## Target band gap in crystals of three elements

The target is a band gap of 9.4 eV, within 0.4 eV. The candidates are 15 crystals of three elements. They are calculated one after the other with DD-RSH-CAM in VASP 6.6.1. Structure relaxation was done separately, with HSE06+D3. The table lists the mean atomic mass of each candidate, which is already known:

```
candidate	structure	mean atomic mass (u)
ScNbF8	Amm2	29
MgH6C2	P2_1/c	6
AsOF	Cc	37
Sb3As5Se12	Pm	84
PNF2	Cmc2_1	21
SbAs3Se6	Pmc2_1	82
MoH3F3	R3m	22
Sb5As3Se12	Pm	89
HgH6C2	P2_1/c	26
NbInF8	Amm2	36
NbAlF8	Amm2	27
MgAsSe3	R-3	67
Zr3SeS5	R3	57
ZnH6C2	P2_1/c	11
AsNF2	Cmc2_1	32
```

Earlier results for crystals of three elements show that a higher mean atomic mass mostly goes with a smaller band gap. This guides the choice among these candidates. We start with SbAs3Se6, which gives 0.9 eV. The value falls short. A lower mean atomic mass should help, so PNF2 (21 u) is next. It gives 10.7 eV. Drawing a straight line through the last two points gives a mean atomic mass near 29 u. ScNbF8, at 29 u, is the nearest remaining choice. It yields 9.5 eV. Its result lies within the tolerance of the target value, 9.4 eV. This crystal is the one sought.